### Searching among crystals that contain molybdenum for a chosen band gap

Which of 14 crystals that contain molybdenum has a band gap of 0.83 eV, within 0.03 eV? Calculations with rVV10 in Quantum ESPRESSO 7.5 are run for one candidate at a time. The atomic positions and cell shapes had been optimised with rev-vdW-DF2 in advance. The following table gives the known mean atomic mass of each candidate.

```
candidate           mean atomic mass (u)
W2Mo2Te7Se (P3m1)                    128
Mo4Te7Se (P3m1)                      113
MoS2 (P6_3/mmc)                       53
WMoTe2Se2 (P-6m2)                    115
ReMoSe4 (P-6m2)                      100
MoSnSe4 (P2/m)                        88
MoSeS (P6_3mc)                        69
Mo2Se3S (P3m1)                        77
MoSe2 (P6_3/mmc)                      85
Mo2SeS3 (P3m1)                        61
ReMoTe4 (P-6m2)                      132
Mo4Te7S (Pm)                         109
W2Mo2Te5Se3 (P3m1)                   120
MoTeSe (P-3m1)                       101
```

Among crystals that contain molybdenum, a higher mean atomic mass mostly goes with a smaller value of the band gap, according to earlier results. The search uses this relation. The first candidate is Mo4Te7S. Its band gap comes out as 0.49 eV. The target lies above this value. The next crystal should have a lower mean atomic mass, and Mo2Se3S, at 77 u, is chosen. Its result is 0.72 eV. Fitting a straight line through the last two results points to a mean atomic mass of about 62 u. Mo2SeS3 is the closest candidate left, at 61 u, and gives 0.74 eV. This result is too low. A crystal with a lower mean atomic mass is taken next. This is MoS2, with a mean atomic mass of 53 u, and it gives 0.82 eV. This is the crystal that was looked for. No further candidate needs to be examined.